## Lattice parameter c of LaLuAl2O6 (P4/mmm) as a function of pressure

The question here is at which pressure the lattice parameter c of LaLuAl2O6 (P4/mmm) reaches 3.6969 Å, within 0.0020 Å. We answer it with calculations using PBE in VASP 6.6.1. Keep in mind that runs exist for 0, 2, 4 and 6 GPa only.

The first run, at 0 GPa, gives 3.7327 Å.

At this point the result is too high. It is known that pressure usually shortens the lattice parameters. The search therefore continues with 4 GPa, and the value becomes 3.7087 Å.

A linear estimate from the last two runs puts the target near 6.0 GPa. We use the closest available setting, 6 GPa, and get 3.6974 Å.

With this result the target of 3.6969 Å is met, and the search ends.